We seek the strain along [010] under uniaxial stress at which the density of TaNbO5 (C2/m) comes to 5.99 g/cm³, within 0.01 g/cm³. Each run is a calculation with SevenNet-l3i5+D3(BJ) in SevenNet. Calculations can be run only at the settings -3.6, -2.4, -1.2 and 0 %.

The search starts at 0 %, where the value is 5.93 g/cm³. The value so far is too low. It is known that stretching a crystal usually lowers its density. The next setting is therefore -2.4 %, on the side this points to. It gives 6.04 g/cm³.

A straight line through the last two runs reaches the target at about -1.3 %. The nearest available setting is -1.2 %, and it gives 5.98 g/cm³. The tolerance is satisfied. The search therefore ends.